Which biaxial strain in the (001) plane gives Fe2Ni2Pd3Pt (Pmm2) a volume per atom of 13.128 Å³, within 0.008 Å³? We answer this with EAM calculations in LAMMPS 22 Jul 2025. Runs are available at -0.8, 0, +0.8 and +1.6 % and at no other setting, so the answer must be one of these.

We start with 0 % and obtain 13.077 Å³. The last value is too low, and stretching a crystal usually gives it more volume. So we step to +1.6 %, where the calculation returns 13.174 Å³. The last two runs, joined by a straight line, put the target at about +0.84 %. We take +0.8 % as the nearest setting and find 13.131 Å³. The result matches 13.128 Å³ within the tolerance, which ends the search.